Which of 10 crystals of space group R-3m has a density of 5.39 g/cm³, within 0.20 g/cm³? We calculated the density with SevenNet-l3i5 in SevenNet 0.13.0, one candidate at a time. The mean atomic mass of each candidate is already known and is listed below.

```
candidate   mean atomic mass (u)
Mn2ZnNi4Si                  54.8
BaZrS2                      73.2
InCuTe2                    108.4
Ba2NF                       76.9
Cs2LiScCl6                  53.0
CuW                        123.7
BaHgO2                      92.5
Zr2TiAl                     64.3
MnMo                        75.4
Gd2SeO                     102.4
```

The choice of candidates was guided by earlier results for crystals of space group R-3m, in which a higher mean atomic mass mostly goes with a higher density. The search started with Cs2LiScCl6, whose density comes out as 3.04 g/cm³. To raise the result, we selected a crystal with a higher mean atomic mass: MnMo, at 75.4 u. Its calculation yields 9.02 g/cm³. A straight line through the two most recent results meets the target at a mean atomic mass near 61.8 u. The nearest remaining candidate, Zr2TiAl with 64.3 u, gives 5.36 g/cm³. The result lies within the tolerance, and this crystal is therefore the one sought.